# Locating the biaxial strain in the (001) plane that yields a desired density for Ga2TeSe (Ima2)

The aim is a density of 5.311 g/cm³ (tolerance 0.008 g/cm³) for Ga2TeSe (Ima2), to be reached by varying the biaxial strain in the (001) plane. Calculations use r2SCAN in VASP. Calculations are available only at -1.5, 0, +1.5 and +3 %.

The search begins at 0 %, with a result of 5.407 g/cm³. The value obtained so far is too high. It is known that stretching a crystal usually lowers its density, so the search moves to +1.5 % and obtains 5.371 g/cm³. A straight line through the last two runs reaches the target at about +4.0 %. The nearest available setting, +3 %, gives 5.312 g/cm³. The search is complete after three runs, since this value matches the target within the tolerance.